Which pressure gives SiO2 (rutile) the wanted lattice parameter c

At which pressure does the lattice parameter c of SiO2 (rutile) reach 2.672 Å, within 0.001 Å? We answer this with PBEsol calculations in Quantum ESPRESSO 7.5. The search is limited to the settings 0, 4, 8 and 16 GPa.

A first run at 8 GPa returns 2.665 Å.

The value so far is too low. Since pressure usually shortens the lattice parameters, the search moves to 4 GPa, which gives 2.672 Å.

The target of 2.672 Å is met within the tolerance, so no further run is needed.